Which of 10 crystals of space group C2 has a formation energy of -0.39 eV/atom, within 0.06 eV/atom? This was determined by calculating the formation energy of one candidate at a time in VASP 6.6.1 with PBE. The following table lists the previously calculated mean nearest-neighbour distance of each candidate.

```json
[
  {"candidate": "Zn2GeO3", "mean nearest-neighbour distance (Å)": 1.94},
  {"candidate": "Sc3GaIn2N6", "mean nearest-neighbour distance (Å)": 2.23},
  {"candidate": "Hf4NbAlC6", "mean nearest-neighbour distance (Å)": 2.26},
  {"candidate": "In2Cu2TeSe2S", "mean nearest-neighbour distance (Å)": 2.44},
  {"candidate": "HfSi2O6", "mean nearest-neighbour distance (Å)": 1.67},
  {"candidate": "CsNiAs2Te7", "mean nearest-neighbour distance (Å)": 2.78},
  {"candidate": "HfAg4SnPb2Se8", "mean nearest-neighbour distance (Å)": 2.65},
  {"candidate": "V2FeAuO7", "mean nearest-neighbour distance (Å)": 1.78},
  {"candidate": "Si2SnSe6", "mean nearest-neighbour distance (Å)": 2.34},
  {"candidate": "Ge2TeS3", "mean nearest-neighbour distance (Å)": 2.32}
]
```

Earlier results for crystals of space group C2 indicate that those with a larger mean nearest-neighbour distance mostly have a higher formation energy, and the choice was guided by this.

1. The search begins with CsNiAs2Te7. Its formation energy comes out as -0.12 eV/atom.
2. The value is too high. A candidate with a smaller mean nearest-neighbour distance, In2Cu2TeSe2S at 2.44 Å, was calculated next and yields -0.40 eV/atom.

This is therefore the crystal that was being looked for, with the target of -0.39 eV/atom met within tolerance.